### Biaxial strain in the (001) plane that gives BaSiO3 (Amm2) the wanted minimum direct gap

For BaSiO3 (Amm2), the minimum direct gap depends on the biaxial strain in the (001) plane. This search finds the biaxial strain in the (001) plane that gives a minimum direct gap of 3.775 eV, within 0.030 eV. The calculations are done with PBE in GPAW. The crystal structures were relaxed beforehand with PBEsol. The available settings are limited to -2, -1, 0, +1 and +2 %.

At 0 %, the first run gives 3.543 eV. The result lies below the target. The direction of change is not yet known. The next run, at -1 %, gives 3.675 eV. A straight line through the last two runs reaches the target at about -1.8 %. The nearest available setting is -2 %. The run at -2 % gives 3.792 eV. The result matches the target of 3.775 eV within the tolerance. No further runs are needed.

The following table summarizes every run. Rows follow the order in which the runs were made.

```
strain (%)  minimum direct gap (eV)
0                             3.543
-1                            3.675
-2                            3.792
```